What share of P replaced by As brings the bulk modulus of ZnSiP2 (I-42d) to 75.8 GPa? We accept anything within 0.9 GPa and find it with PET-OMAD-S calculations in UPET 0.3.1. The list of possible settings is short: 0, 25, 50, 75 and 100 %. Nothing outside that list can be run.

Starting at 25 %, we get 84.9 GPa. The value is above the target, and one point doesn't show us the direction. A second run at 0 % gives 89.7 GPa. The linear estimate from the last two runs is about 72 %. We take 75 %, the nearest setting we have, which gives 76.2 GPa. That falls within the tolerance, so we are done.

Laid out in order, the runs look like this.

| share replaced (%) | bulk modulus (GPa) |
|---|---|
| 25 | 84.9 |
| 0 | 89.7 |
| 75 | 76.2 |